Runs in VASP with r2SCAN are used to find the pressure at which the minimum optical phonon frequency of TiTaRu2 (P4/mmm) comes to 135.84 cm⁻¹, to within 0.40 cm⁻¹. No setting other than 0, 2, 4 and 8 GPa can be run.

The first run, at 0 GPa, gives 131.42 cm⁻¹.
2 GPa comes next and gives 134.19 cm⁻¹. The opening run, made at the end of the range, came out too low, which left only one direction to search.
On a linear estimate the target lies at about 3.2 GPa. The nearest setting that can be used is 4 GPa. It gives 136.06 cm⁻¹.
The result is within the tolerance. The search is complete after three runs.